# Determination of the thickness of a hydrogen-capped film with (001) faces that yields a target electron affinity in Si (diamond)

The aim is to identify the thickness of a hydrogen-capped film with (001) faces for which Si (diamond) exhibits an electron affinity of 3.893 eV within 0.030 eV. The calculations employ PBEsol as implemented in VASP 6.6.1. The available runs are restricted to settings of 5.4, 10.9, 16.3 and 21.7 Å.

At 21.7 Å, the first result is 4.082 eV. A result that is too high at the outermost setting leaves only one direction open. The subsequent run therefore used 16.3 Å, for which the value was 4.038 eV. The result approached the target without attaining it, and the next setting, 10.9 Å, lies further on. It returns 3.910 eV. This falls within the tolerance, and the search is accordingly concluded.